A crystal with the wanted Debye temperature among crystals that contain lithium

Which of these 12 crystals that contain lithium has a Debye temperature of 341.2 K, within 10.0 K? I calculated the Debye temperature one candidate at a time with PET-OMat-S in UPET 0.3.1. For each candidate, the volume per atom from earlier calculations is as follows.

```
candidate	structure	volume per atom (Å³)
Na3Li2Cl5	C2/m	20.7
LiLaVAs2	Pmmm	19.8
Li2TiAl	Heusler	14.9
CaLi2	P6_3/mmc	27.7
SrLiAl2InP4	P-42m	24.0
LiPbBO4	I-4	12.2
Li4SiGeSe6	Cm	24.0
LiNbO3	R3c	11.1
Li2FeCoAs2	P-4m2	14.5
Li2VO3	Cc	8.8
Li4VInO6	Cm	12.1
NaLi7Se4	P-43m	19.2
```

Guide for the choice: in earlier results for crystals that contain lithium, those with a larger volume per atom mostly have a lower Debye temperature.

First candidate: Li2VO3. Its Debye temperature comes out at 753.4 K.

The result is above the target, so the next candidate should have a larger volume per atom. SrLiAl2InP4 has 24.0 Å³ and comes out at 240.5 K.

A linear estimate from the two most recent results suggests a volume per atom of approximately 21.0 Å³. The nearest remaining candidate is Na3Li2Cl5, with 20.7 Å³, which yields 324.3 K.

A straight line through the last two results puts the target at a volume per atom of about 20.0 Å³. Among the remaining candidates, LiLaVAs2 comes nearest, at 19.8 Å³. It gives 335.7 K.

That is the one. Finished after four runs.